## Tuning the density of ZrWGe4 (P2) by biaxial strain in the (001) plane

Using GPAW 26.7.0 with PBE, runs at several values of the biaxial strain in the (001) plane are made until the density of ZrWGe4 (P2) is within 0.010 g/cm³ of 9.143 g/cm³. Runs are available only at the following settings: 0, +0.5, +1 and +1.5 %.

The search starts at +1 %, which gives 9.214 g/cm³. At this point the value is too high. We know that stretching a crystal usually lowers its density. Following that, the next choice is +1.5 %, and the result is 9.144 g/cm³. That is within the tolerance of the target, so the search ends after two runs in total.